The search described here concerns the biaxial strain in the (0001) plane at which the maximum zone-centre phonon frequency without LO shift of AlIn2Sb2As (P3m1) attains 306.76 cm⁻¹, allowing a deviation of 0.40 cm⁻¹. It relies on calculations with PBEsol, run in VASP. Results can be obtained at 0, +1, +2 and +3 %, and at no other settings.

An initial calculation at +1 % yields 309.25 cm⁻¹. The result lies above the target. Since one run alone does not show which way to go, a further calculation follows at +3 %. It yields 303.78 cm⁻¹. A straight line fitted to the last two values meets the target at approximately +1.9 %. The run at +2 %, the setting closest to this estimate, returns 306.49 cm⁻¹. The target is thereby reached within the tolerance, and the search closes after three runs.

The following table summarizes all runs in the order in which they were performed.

\begin{tabular}{lr}
\hline
strain (\%) & max. phonon at Γ, no LO shift (cm⁻¹) \\
\hline
1 & 309.25 \\
3 & 303.78 \\
2 & 306.49 \\
\hline
\end{tabular}